Finding the isotropic strain that gives TiO2 (anatase) a chosen pressure

The aim here is to find the isotropic strain at which the pressure of TiO2 (anatase) reaches −9.04 GPa, to within 0.50 GPa. This was done with calculations using PBE in the unnamed plane-wave code. It should be said that runs could only be carried out at +0.6, +1.2, +1.8, +2.4 and +3 %, and no intermediate settings were considered.

Starting at +3 % gives a value of −13.61 GPa. It is known that compressing the lattice raises the pressure. As the result up to this point was too low, this pointed towards +1.8 %, which gave −8.91 GPa. This lies close enough to the target of −9.04 GPa, and the search was therefore stopped after two runs. If the runs are interpolated, a value of exactly −9.04 GPa would occur at roughly +1.833 %.